We look for the strain along [0001] under uniaxial stress at which BaTiO3 (R3m) has a minimum direct gap of 4.220 eV, within 0.040 eV, using G0W0@PBE in VASP 6.6.1. Before these calculations, all structures had been relaxed with PBEsol. The set of possible settings is limited to -3, -1.5, 0, +1.5 and +3 %.

The search begins with a run at 0 %, which gives 4.063 eV. The result lies too low. A single run shows no direction, so we add one at +1.5 %, giving 4.232 eV. This meets the target of 4.220 eV within the tolerance, so no further runs are needed. In total the search took two runs.